Adjusting the pressure to set the lattice parameter a of TiNbSiGe (Pmmm)

We seek the pressure at which TiNbSiGe (Pmmm) has a lattice parameter a of 3.5911 Å, to within 0.0060 Å, and determine it with PBE calculations in Quantum ESPRESSO. Calculations are available only at the following settings: 0, 2.5, 5 and 10 GPa.

At 10 GPa, the starting point, the result is 3.5737 Å. The value so far is too low. Since pressure usually shortens the lattice parameters, the next setting lies on the side that corrects this, and it is 5 GPa. It gives 3.6045 Å. Here the search finds no suitable setting. The target of 3.5911 Å falls between the results for 5 GPa and 10 GPa, yet both miss it by more than the tolerance. The best available choice is 5 GPa, with 3.6045 Å. Linear interpolation between the two results suggests the target would be met at about 7.2 GPa.